At which thickness of a film with (100) faces does the mean nearest-neighbour distance of HfSnO4 (Cmmm) reach 2.0178 Å, within 0.0010 Å? This section answers the question with PBEsol calculations in Quantum ESPRESSO 7.5. Calculations are available only at 6.8, 10.2, 13.5 and 16.9 Å.

The initial run is made at 6.8 Å and gives 1.9992 Å. A value that is too low at the extreme setting of the range leaves only one direction open. The search continued with 13.5 Å and obtained 2.0210 Å. The target lies between the results at 6.8 Å and 13.5 Å, so the next run is made at 10.2 Å, which lies between them. It gives 2.0179 Å. This satisfies the tolerance around the target 2.0178 Å, and the search concludes after three runs.